For ZnSe (P6_3mc) I looked for the strain along [11-20] under uniaxial stress that gives a volume per atom of 22.22 Å³, accepting a deviation of up to 0.01 Å³. The calculations were done with PBEsol in Quantum ESPRESSO. I can run the calculation at -2.4, -1.6, -0.8 and 0 % and at no other setting.

The first run, at 0 %, gives 22.29 Å³. The value so far is too high. Since stretching a crystal usually gives it more volume, I moved to −0.8 %, which gave 22.22 Å³. That is within tolerance, so I stopped there.